The band gap is to be calculated, candidate by candidate, for 10 crystals that contain magnesium until one matches 4.6 eV within 0.2 eV. All runs use PBEsol in VASP. Below, each candidate is given with its mean nearest-neighbour distance from prior calculations.

| candidate | structure | mean nearest-neighbour distance (Å) |
|---|---|---|
| MgZnSnSe4 | I-4 | 2.4842 |
| Mg8Si3Pb | Pm-3m | 2.7769 |
| MgAlInO4 | R3m | 1.9438 |
| K2MgH2F2 | I4/mmm | 2.2161 |
| Sr2MgPb2O7 | P-42_1m | 2.0811 |
| Mg3Hf2O7 | Cmc2_1 | 2.0177 |
| BaMgSO | Cmcm | 2.3047 |
| Mg2ZnCdSeS3 | Cm | 2.4066 |
| MgCdPb2As4 | I-4 | 2.6434 |
| MgTi6AlC2 | P4/mmm | 2.2526 |

Earlier results for crystals that contain magnesium show that a larger mean nearest-neighbour distance mostly goes with a smaller band gap, which guides the choice of candidates. We start with MgZnSnSe4, which gives 1.2 eV. The result falls short of the target. We turn to Mg3Hf2O7, whose mean nearest-neighbour distance is smaller at 2.0177 Å, and obtain 4.5 eV. This is the crystal sought, and the search ends after two runs.